The question is which biaxial strain in the (001) plane gives BaSrZr2O6 (P4/mmm) a band gap of 3.70 eV, within 0.01 eV. It was answered by calculations with r2SCAN in VASP. Bear in mind that we can only look at 0, +1, +2 and +3 %, since those are the settings for which runs can be done here.

The first run, at +2 %, gives 3.62 eV.

The value is below the target. With only one point the direction is not yet known, so we tried +1 % next and got 3.70 eV. This is within the tolerance of the target, so the search stops here after two runs.